The goal is to find, among 14 crystals of three elements, one with a mean nearest-neighbour distance of 2.641 Å ± 0.040 Å. Each candidate is calculated with PBE in VASP. The mean atomic mass is available for each candidate beforehand:

```
candidate,mean atomic mass (u)
VCrO4 (I4_1md),28
GaAuTe2 (I4_1/amd),130
LaAlO3 (C2/m),43
Hf4AlGa (I422),135
Si3GeC2 (I-4m2),30
Ta2SiC (Pmm2),100
Co2NiAg (P4/mmm),71
CaMnBi2 (P4/nmm),128
InAuTe2 (I4/mcm),142
Al4BiP3 (Amm2),51
Ti2NiCu (P4/nmm),54
TiVC2 (P4/mmm),31
In2TeS (Cm),97
MgAl2N2 (R-3m),21
```

Earlier results for crystals of three elements show that those with a higher mean atomic mass mostly have a larger mean nearest-neighbour distance. This guides the choice of the next candidate.

The first candidate is Ti2NiCu, with a mean nearest-neighbour distance of 2.561 Å. Too low. The next candidate, Co2NiAg, has a higher mean atomic mass of 71 u and gives 2.569 Å. The value falls short. In2TeS, with a higher mean atomic mass of 97 u, is tried next and gives 2.665 Å. After three runs, In2TeS reaches 2.665 Å and so matches 2.641 Å.